Target: a formation energy of −2.46 eV/atom, tolerance 0.08 eV/atom, among 11 crystals of space group P2/m. The calculations use SevenNet-l3i5+D3(BJ) in SevenNet 0.13.0 and treat one candidate at a time. Earlier calculations supply the mean nearest-neighbour distances listed here for all candidates.

```
candidate,mean nearest-neighbour distance (Å)
TiPtS4,2.40
Nb2O5,1.94
PtSnS4,2.44
ZrPtS4,2.44
Cd4SiGeO8,1.99
HfPtS4,2.44
Hf3TiS8,2.49
Bi4Te4SO,2.87
YSc5N6,2.24
Hf3SnS8,2.54
Si3GeO8,1.79
```

Earlier results on crystals of space group P2/m guide the selection. Where the mean nearest-neighbour distance is larger, the formation energy is mostly higher as well.

We start with YSc5N6. Its formation energy comes out as −2.05 eV/atom.

Since the value is too high, we choose Cd4SiGeO8, whose mean nearest-neighbour distance is smaller at 1.99 Å. Its result is −1.54 eV/atom.

For Cd4SiGeO8, the value moves the wrong way. The mean nearest-neighbour distance alone does not settle the outcome. Since the value is too high, we choose Si3GeO8, whose mean nearest-neighbour distance is smaller at 1.79 Å. Its result is −2.47 eV/atom.

This is the crystal sought. The search takes three runs in all.